# Searching crystals of space group R3m that contain antimony for a chosen mean nearest-neighbour distance

We look for a mean nearest-neighbour distance of 2.5863 Å, within 0.0100 Å, among 11 crystals of space group R3m that contain antimony. Each candidate is calculated separately. The method is PET-OMat-S, the program UPET.

For each candidate we already know the mean atomic mass:

```json
[
  {"candidate": "Li4CuAgSb2", "mean atomic mass (u)": 55},
  {"candidate": "Mn2NiAuSb2", "mean atomic mass (u)": 102},
  {"candidate": "Mn2NiCuSb2", "mean atomic mass (u)": 79},
  {"candidate": "CaAlSbS", "mean atomic mass (u)": 55},
  {"candidate": "AlGa4Sb2As3", "mean atomic mass (u)": 77},
  {"candidate": "AlGa2In2Sb5", "mean atomic mass (u)": 100},
  {"candidate": "Al3GaSb3As", "mean atomic mass (u)": 74},
  {"candidate": "GaIn7Sb7As", "mean atomic mass (u)": 113},
  {"candidate": "Al2In3Sb4As", "mean atomic mass (u)": 96},
  {"candidate": "Al4SbAs2P", "mean atomic mass (u)": 51},
  {"candidate": "BSbP2", "mean atomic mass (u)": 49}
]
```

Earlier results hold a useful hint for crystals of space group R3m that contain antimony. Those with a higher mean atomic mass tend to have a larger mean nearest-neighbour distance. So the mean atomic mass guides the search.

1. We begin with BSbP2 and obtain 2.1475 Å.
2. This is too low. So we pick a crystal with a higher mean atomic mass: Mn2NiAuSb2, with 102 u. It gives 2.5915 Å.

This crystal meets the target of 2.5863 Å. The search ends after two runs.